**Which share of P replaced by As gives B2PN (P3m1) the mean nearest-neighbour distance we want?**

I want the mean nearest-neighbour distance of B2PN (P3m1) to come to 1.7354 Å, within 0.0020 Å, and I search for the share of P replaced by As that achieves this with PBE calculations in CP2K. Keep in mind that the calculations cover just 0, 33.3, 66.7 and 100 %. Values in between were not computed.

The first calculation is at 66.7 %. It gives 1.7231 Å.

The result falls short of the target, and a single run gives no direction. I therefore try 0 %, which yields 1.7017 Å.

That step moved away from the target, so I switch to the other side, at 100 %. It gives 1.7344 Å.

The target is met at 100 % with 1.7344 Å, and I stop after three runs.

The following table gathers the runs described above, listed in the order I ran them.

| share replaced (%) | mean nearest-neighbour distance (Å) |
|---|---|
| 66.7 | 1.7231 |
| 0 | 1.7017 |
| 100 | 1.7344 |